The question was at which strain along [100] under uniaxial stress the volume per atom of AlInCu2Se4 (I-4) reached 22.60 Å³, within 0.02 Å³. It was answered with PBEsol calculations in VASP. Runs were available for -3, -1.5, 0, +1.5 and +3 %, and only for these.

The search began at 0 %, which gave 22.69 Å³. The result up to this point was too high, and stretching a crystal usually gives it more volume. The search accordingly moved to -1.5 %, where the value was 22.61 Å³. Since this met the target within the tolerance, the search was complete after two runs.